A search among crystals that contain carbon for a prescribed minimum direct gap

Which of 13 crystals that contain carbon has a minimum direct gap of 3.802 eV, within 0.100 eV? The candidates are calculated one by one with PBE+D3(BJ) in Quantum ESPRESSO.

The following table lists the volume per atom of the candidates, taken from earlier calculations.

\begin{tabular}{lrr}
\hline
candidate & structure & volume per atom (Å³) \\
\hline
HgH4C4N2Cl2 & C2/m & 13.20 \\
CO2 & P6\_222 & 8.19 \\
BaGeCO & P3m1 & 17.69 \\
SiPbC2 & I-42d & 13.72 \\
HC & P-3m1 & 6.33 \\
SiC & P3m1 & 10.27 \\
Si4PbC7 & P-6 & 13.41 \\
SiSnC2 & I-42d & 12.85 \\
GeSiC2 & I-42d & 11.09 \\
GeC & P6\_3mc & 11.95 \\
GeC & wurtzite & 11.95 \\
SiC & wurtzite & 10.27 \\
Ge2CO2 & I-4m2 & 12.20 \\
\hline
\end{tabular}

Among crystals that contain carbon, a larger volume per atom has mostly gone with a smaller minimum direct gap in earlier results, and the search makes use of this.

A first calculation for Si4PbC7 yields 0.237 eV. As the value falls short of the target, the next candidate is chosen with a smaller volume per atom. This is HC (6.33 Å³), which yields 3.770 eV. This crystal is therefore the one sought, and the search ends.